The aim here is to find, among 9 films that contain nitrogen, one with an ionisation energy of 3.61 eV to within 0.10 eV. Each candidate gets its own HSE03 calculation in VASP 6.6.1, one after the other. Before these calculations, we relaxed all structures with PBE.

For each candidate, the band gap is known from calculations done before. The values are:

```
candidate        crystal structure                     film  band gap (eV)
AlN(11-20)                wurtzite                    6.3 Å          3.745
MgSnN2(11-20)                 P3m1                    8.6 Å          0.878
BN(110)                zinc blende                    6.4 Å          3.364
SrSnN2(100)                 P4/nmm                    4.0 Å          1.078
Sc2Al3GaN6(100)               C2/m                   13.6 Å          1.527
YScN2(110)                  P4/mmm                   11.8 Å          0.863
AlBN2(11-20)                   R3m                    4.3 Å          1.925
ScN(001)                         –  14 Å, Sc at the surface          0.771
SiGeN2O(010)                    Cm                    6.0 Å          2.845
```

We lean on earlier results for films that contain nitrogen, in which a larger band gap mostly goes together with a higher ionisation energy.

First up is SrSnN2(100), with an ionisation energy of 3.91 eV. That is too high, so we moved to a crystal with a smaller band gap: YScN2(110), at 0.863 eV. It gives 3.66 eV. That matches the target of 3.61 eV, so this crystal is our answer and the search is done.